**Biaxial strain in the (001) plane required for a specified band gap in LaYAl2O6 (I-42m)**

Target: a band gap of 3.583 eV for LaYAl2O6 (I-42m), tolerance 0.020 eV. Variable: biaxial strain in the (001) plane. Calculations: PBE in VASP. The crystal structures were relaxed beforehand with a different method, PBEsol. Only the settings -3.6, -2.4, -1.2 and 0 % can be run.

At -2.4 %, the first result is 3.442 eV. This is below the target. One run does not show which direction to go, so a second run is made at 0 %. It gives 3.702 eV. From a straight line through the two latest results, the target falls at roughly -1.1 %. The closest available setting is -1.2 %. It yields 3.584 eV. The target of 3.583 eV is met within tolerance, and the search stops here.